Tuning the in-plane stress of FeIr2MoB2 (Pmn2_1) through the biaxial strain in the (010) plane

The aim of this part of the work was to locate the biaxial strain in the (010) plane for which the in-plane stress of FeIr2MoB2 (Pmn2_1) equals 3.492 GPa within a tolerance of 0.700 GPa. The calculations were carried out with PBEsol in GPAW. Since runs are possible only at -2, -1, +1 and +2 %, the answer is restricted to these values.

We began at -2 %, where the calculation yields -7.483 GPa. It is known that more stretching needs more tensile stress. As the current result was too low, this pointed to -1 % as the next setting, and the run there gave -3.592 GPa.

From a linear estimate through the previous two runs, the target should lie at about +0.8 %. The closest setting that can be used is +1 %, and it gives 3.383 GPa. The result is thus within the tolerance, and the search concluded after three runs in total.